## Dependence of the volume per atom of WMo3S8 (Pmm2) on biaxial strain in the (010) plane

At which biaxial strain in the (010) plane does the volume per atom of WMo3S8 (Pmm2) come to 18.553 Å³, within 0.040 Å³? We answer this with rev-vdW-DF2 calculations in Quantum ESPRESSO. Calculations are available only at -1, 0, +1 and +2 %.

At 0 %, the first calculation yields 17.963 Å³.

The value so far is too low. Since stretching a crystal usually gives it more volume, the next run used +2 %, which gave 18.536 Å³.

The target of 18.553 Å³ is thus met within the tolerance, and the search stops here.